The question here is at which strain along the line at right angles to a shortest lattice vector under uniaxial stress the band gap of BiSb3Te5Se (single layer) reaches 0.994 eV, within 0.009 eV. We answer it with calculations using HSE06@PBE in GPAW 26.7.0. The atomic positions and cell shapes were taken from a prior relaxation with r2SCAN. Calculations are available only at the following settings: 0, +1, +2 and +4 %.

The first run, at +1 %, gives 1.055 eV. Too high. Since one point says nothing about the direction, we make a second run at +4 %, which gives 0.912 eV. From a linear estimate based on the last two runs, the target should lie at about +2.3 %. Running at +2 %, the closest available setting, gives 0.997 eV. This is within the tolerance, so the search stops here.

All runs mentioned above appear in the table below, listed in the order in which they were made.

| strain (%) | band gap (eV) |
|---|---|
| 1 | 1.055 |
| 4 | 0.912 |
| 2 | 0.997 |